The question is at which pressure the lattice parameter a of Ba2NbInO6 (P4/mmm) comes to 4.1460 Å, within 0.0050 Å. It was answered by calculations with PBE using GPAW. Only the values 0, 3, 6 and 12 GPa can be sampled in the calculations.

The calculation at 0 GPa, the first of the series, gave 4.1696 Å. The result up to this point was too high. This, together with the fact that pressure usually shortens the lattice parameters, led to 3 GPa being calculated next, and 4.1441 Å was obtained. As this falls within the tolerance, no further settings were examined.